Selecting one of the crystals of two elements by its maximum zone-centre phonon frequency without LO shift

Which of 12 crystals of two elements has a maximum zone-centre phonon frequency without LO shift of 133.8 cm⁻¹, within 20.0 cm⁻¹? The maximum zone-centre phonon frequency without LO shift is calculated for one candidate at a time with LDA in SIESTA 5.4.2. The candidates and their mean nearest-neighbour distance, as found in earlier calculations, are as follows.

\begin{tabular}{lrr}
\hline
candidate & structure & mean nearest-neighbour distance (Å) \\
\hline
RuN & zinc blende & 1.944 \\
TaIr5 & C2/m & 2.705 \\
HfZn3 & Cu3Au type & 2.756 \\
Pd3Pt & Cu3Au type & 2.719 \\
VPd & P4/mmm & 2.630 \\
BSb & P3m1 & 2.244 \\
CuAg & Pmmn & 2.613 \\
SnS & WC type & 2.876 \\
HfW2 & cubic Laves & 2.801 \\
FeNi3 & Cu3Au type & 2.437 \\
SiSn & P-3m1 & 2.531 \\
PtGe & NiAs type & 2.573 \\
\hline
\end{tabular}

In earlier results for crystals of two elements, mean nearest-neighbour distance and maximum zone-centre phonon frequency without LO shift have mostly moved in opposite directions, a larger mean nearest-neighbour distance going with a lower maximum zone-centre phonon frequency without LO shift. This helps decide which candidate to try. Starting with SiSn, the maximum zone-centre phonon frequency without LO shift comes out at 393.9 cm⁻¹. Too high, so SnS is tried next, with a larger mean nearest-neighbour distance of 2.876 Å. Its result is 144.6 cm⁻¹. With this result the target is met, and the search among the crystals is complete.